Goal of this workflow: a reflectance at 589 nm of 48.58 % (within 0.20 %) for PbS (Cmcm), reached by adjusting the pressure. Each run is a rev-vdW-DF2 calculation in VASP. The set of settings that can be run is fixed to 0, 2, 4, 6 and 8 GPa.

Our first setting is 0 GPa, which gives 46.06 %.

With the first run at the end of the range already too low, every remaining candidate lies on one side. The workflow picks 2 GPa and obtains 47.85 %.

That moved in the right direction, though not far enough. The next run is at 6 GPa, further on, and gives 49.79 %.

The last two results, joined by a straight line, point to about 3.5 GPa. Running at the nearest available setting, 4 GPa, gives 49.04 %.

This search finishes without a setting inside the tolerance. The target of 48.58 % sits between the results of the neighbouring settings 2 GPa and 4 GPa. The better of the two is 4 GPa, giving 49.04 %, and a straight line between them meets the target at roughly 3.2 GPa.